The volume per atom of Cd4Te3Se (Pmm2) depends on the biaxial strain in the (100) plane. We look for the biaxial strain in the (100) plane at which it equals 31.137 Å³, within 0.090 Å³. All runs use Stillinger-Weber in LAMMPS 22 Jul 2025. The calculations are limited to the settings -4.5, -3, -1.5 and 0 %.

We begin at 0 %. The result is 32.311 Å³.

We have a value that is too high. It is known that stretching a crystal usually gives it more volume. That points the search toward -3 %. With -3 % we obtain 31.153 Å³.

This is within the tolerance. The search ends here.